Goal: find the strain along [110] under uniaxial stress that brings the volume per atom of AlCo (CsCl type) to 11.397 Å³, give or take 0.008 Å³. Method: PBEsol, code: Quantum ESPRESSO. The setup allows runs at 0, +0.75, +1.5 and +2.25 % and at nothing in between.

We start at 0 % and get 11.245 Å³. Our last value was too low, and since stretching a crystal usually gives it more volume, we know where to look next. The run at +0.75 % gives 11.295 Å³. From the last two runs, a straight line predicts the target at roughly +2.28 %. The nearest setting on offer is +2.25 %. It yields 11.399 Å³. That is close enough to 11.397 Å³ to count, so the search ends after three runs.

Below is the full list of runs, in the same order as they were made.

```
strain (%)  volume per atom (Å³)
0                         11.245
0.75                      11.295
2.25                      11.399
```